At which strain along [010] under uniaxial stress does the uniaxial stress of GaInN2 (Pmc2_1) come to 1.685 GPa, within 0.300 GPa? Runs with PBEsol in VASP 6.6.1 were made to find out. Runs were possible only at the following settings: -1.5, -0.75, +0.75 and +1.5 %.

A first run at -1.5 % gave -3.136 GPa. The next setting, +0.75 %, was chosen on the side indicated by the fact that more stretching needs more tensile stress, as the value so far was too low. It gave 1.555 GPa. That met the target of 1.685 GPa within the tolerance, so the search stopped.